### Selecting among crystals of space group R3m by longitudinal speed of sound

Target: a longitudinal speed of sound of 4.95 km/s, within 0.20 km/s. Candidates: 12 crystals of space group R3m. Method: PET-OMAD-S in UPET, one crystal per run. The volumes per atom of the candidates, known from earlier calculations, are as follows:

```
candidate,volume per atom (Å³)
Cd2TeS,29.2
YSc2InN4,12.3
GaInBiAs,29.9
NbAg3Te3S,29.9
Ga2In5P7,23.9
Y2Sc2InN5,12.7
Al4GaP5,20.4
Ga4In3As5N2,21.3
AlAgAu,16.4
WSiC2,11.5
MgZn2CdS4,21.4
Mg2Zn2Te3Se,28.8
```

Among crystals of space group R3m, a larger volume per atom has mostly gone with a lower longitudinal speed of sound in earlier results, and this guides which candidate to try next.

First up is GaInBiAs, with a calculated longitudinal speed of sound of 3.34 km/s.

To bring the value up toward the target, we try a smaller volume per atom. MgZn2CdS4, at 21.4 Å³, gives 5.00 km/s.

This is close enough to the target, and the search among the candidates ends here after two runs.